### Finding the strain along [110] under uniaxial stress that gives Si (I4_1/amd) a chosen volume per atom

Which strain along [110] under uniaxial stress yields a volume per atom of 15.186 Å³ (within 0.010 Å³) for Si (I4_1/amd)? We answer with PBEsol calculations in GPAW 26.7.0. The set of possible settings consists of 0, +1.5, +3 and +4.5 % and nothing in between.

We begin with 0 %. The result is 15.097 Å³.

The current result is too low. We use the fact that stretching a crystal usually gives it more volume and choose +1.5 % as the next setting. This run gives 15.192 Å³.

The search ends at +1.5 %, where the value of 15.192 Å³ meets the target, after two runs.